Going through crystals that contain scandium to hit a chosen density

We're looking among 17 crystals that contain scandium for one with a density of 14.2 g/cm³, to within 0.3 g/cm³. We work through them one by one, using PBE in VASP.

Here's the mean atomic mass of each candidate, which we already know:

| candidate | structure | mean atomic mass (u) |
|---|---|---|
| LuSc | WC type | 110.0 |
| ScB4 | P6/mmm | 17.6 |
| Sc2ZrAs3 | P6/mmm | 67.7 |
| Sc2GeTe2 | I4/mmm | 83.5 |
| ScSbTe4 | P4/mmm | 112.9 |
| ScSbSe3 | cubic perovskite | 80.7 |
| Sc3Ru | Cu3Au type | 59.0 |
| ScTiTe3 | P4/mmm | 95.1 |
| ScAl7N8 | Fmm2 | 21.6 |
| ScGa5S | P-6m2 | 60.8 |
| ScSb2N3 | R-3m | 55.1 |
| ScTaN | P-3m1 | 80.0 |
| K3ScSi | P6/mmm | 38.1 |
| Sc4Al | I4/m | 41.4 |
| Sc3Ir | ReO3 type | 81.8 |
| ScB2P3 | R-3m | 26.6 |
| ScW3 | Cu3Au type | 149.1 |

For crystals that contain scandium, a higher mean atomic mass has mostly gone with a higher density in earlier results, so that's a useful guide here.

The first candidate is ScB2P3, which gives 3.0 g/cm³. This is too low. A crystal with a higher mean atomic mass is next. This is ScW3, with a mean atomic mass of 149.1 u. It gives 14.3 g/cm³. That's within the tolerance of the target, so we have found our crystal.